We determine the share of In replaced by Al at which InN (zinc blende) has a longitudinal speed of sound of 6.189 km/s. The tolerance is 0.300 km/s. Calculations use PET-OMat-S as implemented in UPET 0.3.1. Calculations are available only at 0, 25, 50, 75 and 100 %.

We begin with 0 %, which gives 5.398 km/s.

The opening run, at an extreme setting, returns too low a value. This leaves settings on one side only. With 50 %, the result is 6.948 km/s.

A straight line through the last two runs reaches the target near 26 %. The nearest available setting is 25 %. It gives 6.111 km/s.

The target, 6.189 km/s, is thus met within the tolerance. In total the search took three runs.

The runs described above are collected below in the order performed.

| share replaced (%) | longitudinal speed of sound (km/s) |
|---|---|
| 0 | 5.398 |
| 50 | 6.948 |
| 25 | 6.111 |